**Finding the pressure at which CaS (rock salt) attains a target minimum direct gap**

I searched for the pressure at which the calculated minimum direct gap of CaS (rock salt) equals 3.650 eV within 0.005 eV. All runs used r2SCAN in Quantum ESPRESSO 7.5. Before these calculations, I relaxed the crystal structures with PBEsol. I could run the calculations only at the following settings: 0, 1, 2, 3 and 4 GPa.

My first calculation was made at 3 GPa and gave 3.576 eV. Too low a value and no indication of direction led to a second run, at 2 GPa, which yielded 3.605 eV. A linear estimate from the last two results puts the target near 0.4 GPa. I used the closest available setting, 0 GPa, which gave 3.662 eV. The results at 0 GPa and 2 GPa enclose the target. A run at 1 GPa, between them, gave 3.635 eV. The search ended without a match. The target of 3.650 eV falls between the results for the neighbouring settings 0 GPa and 1 GPa, but both lie outside the tolerance. I report 0 GPa as the closest, at 3.662 eV, and linear interpolation places the target near 0.4 GPa.